We ask which of 12 crystals that contain lithium has a band gap of 4.11 eV, within 0.20 eV. The band gap is calculated with LAK in VASP, one candidate at a time. The geometries were taken from an earlier relaxation with LDA.

For every candidate, the mean atomic mass is known in advance and is given in the following table.

| candidate | structure | mean atomic mass (u) |
|---|---|---|
| LiZnP | half-Heusler | 34 |
| Li2Zn2AsP | P-4m2 | 42 |
| Ca2LiLaTi4O12 | I4/mmm | 30 |
| LiLaBi2O7 | I-4m2 | 61 |
| Na5LiS6 | Amm2 | 26 |
| Li7TaO6 | R3 | 23 |
| Li4Si3GeO10 | P1 | 19 |
| Li2NbBiO6 | R3 | 41 |
| Li7TaSe6 | R3 | 50 |
| Li2Ge2O5 | Ccc2 | 27 |
| LiLaNb2O7 | I-4m2 | 40 |
| Li4Zn4AsP3 | P-43m | 38 |

Within crystals that contain lithium, earlier results link a higher mean atomic mass to a smaller band gap in most cases, which offers a guide for the search.

The first candidate is Ca2LiLaTi4O12, and its band gap comes out as 2.67 eV.

Being below the target, this result leads us to Li4Si3GeO10, which has a lower mean atomic mass of 19 u. The calculation returns 5.37 eV.

Fitting a straight line to the last two results places the target at a mean atomic mass of about 24 u. Among those left, Li7TaO6 with 23 u comes closest, and the calculation returns 5.28 eV.

This is too high, so a crystal with a higher mean atomic mass is chosen next: Li2Ge2O5, with a mean atomic mass of 27 u. It gives 4.24 eV.

Since this result falls within the tolerance, this is the crystal that was sought, found after four runs.